The question is at which shear strain between [110] and [001] the band gap of CdS (zinc blende) reaches 0.910 eV, within 0.005 eV. I answered it with PBEsol calculations in Quantum ESPRESSO 7.5. Settings other than 0, +1.5, +3 and +4.5 % cannot be run.

The first setting is +1.5 %. The result is 0.942 eV.

That is too high, and one run does not show which way to go, so the second run is at +3 %. It gives 0.910 eV.

The result is within the tolerance. The search is finished after two runs.